# Finding a target formation energy within crystals of space group P-3m1 that contain selenium

One candidate at a time, PBE+rVV10L calculations in VASP 6.6.1 give the formation energy of 9 crystals of space group P-3m1 that contain selenium until one reaches −0.443 eV/atom, within 0.020 eV/atom.

The mean atomic mass is already known for every candidate:

```
candidate	mean atomic mass (u)
WTeSe	130.14
SnTeSe	108.43
MoSeS	68.99
Sc2Ge2Se5	70.00
Ge2Sb2Se5	87.07
TiSn2Se6	84.35
MoTeSe	100.84
ReSeS	99.08
WSeS	98.29
```

The choice rests on earlier results for crystals of space group P-3m1 that contain selenium. There, the formation energy is mostly higher where the mean atomic mass is higher.

A first run on Sc2Ge2Se5 returns a formation energy of −1.013 eV/atom. The last result is below the target, so the search moves to a higher mean atomic mass. SnTeSe, with 108.43 u, gives −0.140 eV/atom. Linear estimate from the last two results: a mean atomic mass near 95.09 u. Of the remaining candidates, WSeS, at 98.29 u, comes nearest. Result: −0.709 eV/atom. The last two points suggest, on a straight line, a mean atomic mass of about 103.03 u. With 100.84 u, MoTeSe is the closest remaining choice, giving −0.444 eV/atom. That matches −0.443 eV/atom within the tolerance, so this is the crystal.